# Finding a target Young's modulus among crystals that contain strontium

Among 10 crystals that contain strontium, one is sought with a Young's modulus of 50 GPa, within 2 GPa. Since each Young's modulus must be calculated with PET-OMat-S in UPET, the candidates are taken one by one. The following table gives the volume per atom of the candidates, as obtained in earlier calculations.

| candidate | structure | volume per atom (Å³) |
|---|---|---|
| Sr2HgP2 | Ibam | 27.922 |
| SrMgZnN2 | P2/c | 14.251 |
| CsSrI3 | cubic perovskite | 54.372 |
| Sr2MnO3 | C2/c | 16.487 |
| SrTiBePb2 | P4/nmm | 24.895 |
| SrCoF6 | R-3m | 12.786 |
| SrTiGa4 | P6/mmm | 20.953 |
| Sr4In2PN | Amm2 | 30.653 |
| Sr2VSbO6 | Amm2 | 16.184 |
| BaSrCd4Si4 | Cm | 23.981 |

Earlier results for crystals that contain strontium show that those with a larger volume per atom mostly have a lower Young's modulus. This guides the choice of the next candidate.

1. The first candidate is SrMgZnN2, and its Young's modulus comes out as 172 GPa.
2. Since the value lies above the target, CsSrI3 follows, with its larger volume per atom of 54.372 Å³. It yields 14 GPa.
3. The result falls short of the target. The next candidate therefore has a smaller volume per atom: Sr2HgP2 (27.922 Å³), which gives 49 GPa.

This agrees with the target of 50 GPa within the tolerance, which identifies the crystal sought after three runs.